# Finding the biaxial strain in the (11-20) plane that gives TaNbVN3 (P-6) a desired density

Calculations with PBEsol in VASP are used to determine the biaxial strain in the (11-20) plane at which TaNbVN3 (P-6) reaches a density of 9.32 g/cm³, allowing a deviation of 0.02 g/cm³. Calculations are available only at 0, +1, +2 and +3 %, so the answer can be given only in terms of these settings.

The first setting tried is 0 %, which gives 9.67 g/cm³. The value obtained so far is too high, and since stretching a crystal usually lowers its density, the next run was placed at +1 %, which gave 9.55 g/cm³. A straight line through the last two runs reaches the target at about +2.9 %. The nearest available setting is +3 %, which gives 9.31 g/cm³. No further calculation is required, as this result already lies within the tolerance.